This section describes a search for the biaxial strain in the (001) plane at which the calculated strain normal to the plane of SiGe3O8 (P2) equals 0.358 % within 0.060 %. All runs used PET-OMat-S as implemented in UPET. Runs are available at -1, -0.5, +0.5 and +1 % and at no other settings.

Starting at +1 %, we obtain -0.625 %. Given that a crystal that is stretched in a plane usually gets thinner across it, and that the value found so far is too low, the search continues at +0.5 %. The result there is -0.315 %.

A linear estimate based on the last two points places the target near -0.59 %. We therefore ran at -0.5 %, the closest setting available, and obtained 0.317 %. This lies within the tolerance, and the search ends here.